Search among sheets that contain titanium for a crystal with a specified density of states near the Fermi level

From 13 sheets that contain titanium, a crystal with a density of states near the Fermi level of 0.45 states/eV per atom, within 0.02 states/eV per atom, was sought. Each candidate was calculated individually with LDA in SIESTA 5.4.2.

The table below gives the mean nearest-neighbour distance for each candidate, as obtained in previous calculations.

```
candidate	form	mean nearest-neighbour distance (Å)
TiTe2	single layer	2.743
HfTiTe2Se2	2 layers	2.632
TiSnSe4	4 layers	2.583
TiWTe4	single layer	2.726
TiSnSe2S2	2 layers	2.500
TiGePTe2	single layer	2.645
TiSnSe3S	single layer	2.518
TiVS4	single layer	2.345
TiVTe4	single layer	2.701
TiSiTe	single layer	2.638
TiSeS	3 layers	2.436
TiS2	4 layers	2.393
TiSnS4	single layer	2.449
```

Earlier results for sheets that contain titanium had shown a tendency for those with a larger mean nearest-neighbour distance to have a higher density of states near the Fermi level as well, and the search made use of this.

The search began with TiSnSe2S2, which gave 0.26 states/eV per atom. The next candidate, TiSiTe, was chosen for its larger mean nearest-neighbour distance of 2.638 Å, because the previous value was too low. It gave 0.40 states/eV per atom. A straight line through the last two results placed the target at a mean nearest-neighbour distance of about 2.687 Å. Of the remaining candidates, TiVTe4 came closest (2.701 Å) and gave 0.65 states/eV per atom. A linear estimate from the two most recent results put the target near a mean nearest-neighbour distance of 2.651 Å. The closest remaining candidate was TiGePTe2, with 2.645 Å, which yielded 0.44 states/eV per atom. This value agreed with the target of 0.45 states/eV per atom within the tolerance, and the crystal was taken as the one sought.